### Which strain along [010] under uniaxial stress puts the density of Nb2Mo2CN3 (P2/m) where we want it

To find the strain along [010] under uniaxial stress that brings the density of Nb2Mo2CN3 (P2/m) to 8.837 g/cm³ (within 0.009 g/cm³), I ran a series of PBEsol calculations with SIESTA 5.4.2. The settings available are -2, -1, 0, +1 and +2 %. No other values can be run.

A first calculation at 0 % comes out at 8.748 g/cm³. At this point the result is too low. The physics helps here: stretching a crystal usually lowers its density. So -1 % is the sensible next step, and it returns 8.791 g/cm³. Drawing a straight line through the last two points puts the target near -2.1 %. The closest setting I can use is -2 %, and it gives 8.835 g/cm³. That is within the tolerance, so the search stops here.